So, for VGa3O7 (R3m): which biaxial strain in the (11-20) plane brings its mean nearest-neighbour distance to 1.7893 Å, to within 0.0008 Å? We'll work it out with r2SCAN, using the unnamed code. We can only run it at -1, 0, +1 and +2 %, so those are the settings to pick from.

The first run, at 0 %, gives 1.7945 Å. The value so far is too high, and we know that stretching a crystal usually moves its atoms apart. That points us to −1 %, which gives 1.7894 Å. So we're within the tolerance, and that ends the search.